Which of 9 crystals that contain bismuth has a density of 12.90 g/cm³, to within 0.20 g/cm³? To answer this, the density is calculated with r2SCAN in VASP for one candidate at a time. For each candidate, the mean atomic mass is already available and is listed below.

```
candidate	mean atomic mass (u)
MnFeBi (P-62m)	106.6
Ca6BiSbN2 (Fm-3m)	59.9
Ca2TaBiO6 (P2_1/c)	56.6
NaMnBi (P4/nmm)	95.6
Sr2TaBiO6 (P4/mmm)	66.1
BiOF (R-3m)	81.3
NaBiTe2 (P4/mmm)	121.8
Pt4Bi7Sb (R3)	197.1
KMgBiH6 (P3m1)	30.9
```

The choice is guided by a trend in earlier results for crystals that contain bismuth: those with a higher mean atomic mass mostly show a higher density.

1. The first candidate is Ca2TaBiO6, for which the density comes out as 6.73 g/cm³.
2. To raise the result, the search moves to a higher mean atomic mass, selecting Pt4Bi7Sb (197.1 u). The value obtained is 12.82 g/cm³.

This crystal thus satisfies the criterion, and the search ends here.